### Selection of a crystal from crystals that contain phosphorus by its band gap

Sought: a crystal among 11 crystals that contain phosphorus whose band gap is 1.30 eV, within 0.06 eV. The band gap is obtained with HSE06@PBE in GPAW, for one candidate at a time. All calculations were performed on structures previously relaxed with PBEsol.

For all candidates, the mean atomic mass is known beforehand. The values are listed below.

```
candidate   structure  mean atomic mass (u)
Al5GaP2N4        P31m                    27
Al5GaP6            Cm                    33
GaInP2          P-4m2                    62
Al3Sb2P          Imm2                    59
Li16Nb2P8O        R-3                    21
Al3Sb2P        Cmc2_1                    59
Na6AsPS8          P-4                    31
InPS4             I-4                    46
ZnP2         P4_32_12                    42
Ga4SbAs2P       P-42m                    73
YGa7P8           P3m1                    52
```

Among crystals that contain phosphorus, a higher mean atomic mass has mostly been found together with a smaller band gap in earlier results, and the selection was guided accordingly.

The calculation for the first candidate, Na6AsPS8, yields 2.73 eV. The last value lies above the target. Moving to a higher mean atomic mass, GaInP2 (62 u) is calculated, and 1.75 eV is obtained. Since the value is too high, a candidate with a higher mean atomic mass is chosen. Ga4SbAs2P (73 u) gives 0.83 eV. The search is concluded without a match. From the results obtained and the rule used to guide the search, the wanted crystal is expected to have a mean atomic mass between 62 u and 73 u, but none of the untried candidates falls within this interval. The closest value found was that of GaInP2, 1.75 eV.